The task is to find the strain along [010] under uniaxial stress at which the band gap of AlGaInP3 (Cm) reaches 1.33 eV, within 0.01 eV. We answer it with RPBE calculations in GPAW 26.7.0. The calculations use crystal structures that had already been relaxed with another method, PBE. Calculations are available only at -4.5, -3, -1.5 and 0 %, so the answer has to be chosen from among these settings.

At 0 %, the first run gives a value of 1.61 eV. We started at one end of the available settings, and the value there is too high. Only the settings on the opposite side can help, so the next run uses -1.5 % and yields 1.58 eV. This moved towards the target but fell short, so we go further, to -4.5 %, and obtain 1.33 eV. This is within the tolerance, so the search ends here after three runs.